In this example, the question is which of 8 crystals of four elements has an effective electron mass of 0.10 mₑ, within 0.01 mₑ. We calculate the effective electron mass for one candidate at a time, using PBE+D3(BJ) in GPAW 26.7.0. Before these calculations, the crystal structures had been relaxed with LDA.

Earlier calculations give the minimum direct gap of each candidate, listed in the table below.

| candidate | structure | minimum direct gap (eV) |
|---|---|---|
| Cs2LiBiCl6 | P4/mmm | 1.4 |
| Rb2LiBiCl6 | P4/mmm | 1.4 |
| ZnCdHgS3 | Imm2 | 0.8 |
| NaLaSn2O6 | Pmm2 | 2.5 |
| LiLaSn2O6 | Pmm2 | 2.4 |
| KLaSn2O6 | P4/mmm | 2.4 |
| Mg4TeSe2S | Amm2 | 1.9 |
| Zn4TeSe2S | Amm2 | 0.8 |

Earlier results for crystals of four elements show that those with a larger minimum direct gap mostly have a larger effective electron mass. We can use this to guide the choice.

Starting with LiLaSn2O6, the calculation yields 0.24 mₑ. That is too high, so next is a crystal with a smaller minimum direct gap: ZnCdHgS3, at 0.8 eV. It gives 0.10 mₑ. Here we have found the crystal we wanted, after two runs.